We look for the crystal among 8 crystals of space group P6_3/mmc whose mean nearest-neighbour distance is 2.6222 Å, within 0.0200 Å, and calculate the mean nearest-neighbour distance of one candidate at a time with BEEF-vdW in VASP. Each candidate's mean atomic mass is known in advance, as the following table shows.

```
candidate  mean atomic mass (u)
Ni3Sb                     74.46
NaBeP                     20.99
LiO                       11.47
Co3Si                     51.22
Se2C                      56.65
NaBeSb                    51.25
NaBeAs                    35.64
NaBeBi                    80.33
```

Earlier results indicate that, within crystals of space group P6_3/mmc, the mean nearest-neighbour distance is mostly larger where the mean atomic mass is higher. This trend guides the selection.

For the first candidate, NaBeBi, the calculation gives 2.8066 Å.

To bring the result down, the next candidate is Ni3Sb, whose mean atomic mass of 74.46 u is lower. It gives 2.6115 Å.

This meets the target of 2.6222 Å, so this crystal is the one sought.